## Screening crystals that contain bismuth by minimum direct gap

Question: which of 13 crystals that contain bismuth has a minimum direct gap of 2.0 eV, within 0.1 eV? We calculate the minimum direct gap with r2SCAN+SOC in the unnamed code, one candidate at a time. Here is the volume per atom of each candidate, known from earlier calculations:

```
candidate	volume per atom (Å³)
BiO2 (C2/c)	14.339
BiF3 (Fm-3m)	11.656
KZr2BiO6 (Fm-3m)	14.186
AlBiO3 (cubic perovskite)	10.637
RbBiTe2 (P6_3/mmc)	39.433
KTi2BiO6 (Fm-3m)	11.809
Sr3BiN (Pm-3m)	28.484
Li7BiO6 (R3)	9.766
LiBiO2 (R-3m)	13.434
Li2NbBiO6 (P4/m)	12.021
SrBi2O6 (P-31m)	16.023
KHf2BiO6 (Fm-3m)	13.871
LiTi2BiO6 (R3)	11.476
```

The choice is guided by earlier results for crystals that contain bismuth, in which a larger volume per atom mostly meant a smaller minimum direct gap.

First candidate: LiBiO2. Its minimum direct gap comes out at 1.5 eV. Too low, so we go to a smaller volume per atom: Li7BiO6 (9.766 Å³), which gives 2.9 eV. Join the last two results with a straight line and the target falls at a volume per atom near 12.124 Å³. We take Li2NbBiO6, with 12.021 Å³, and get 0.6 eV. On a straight line through the last two points, the target needs a volume per atom of roughly 10.648 Å³. Nearest among those left: AlBiO3, at 10.637 Å³. It gives 1.9 eV. This is the crystal that was sought, with a value matching 2.0 eV.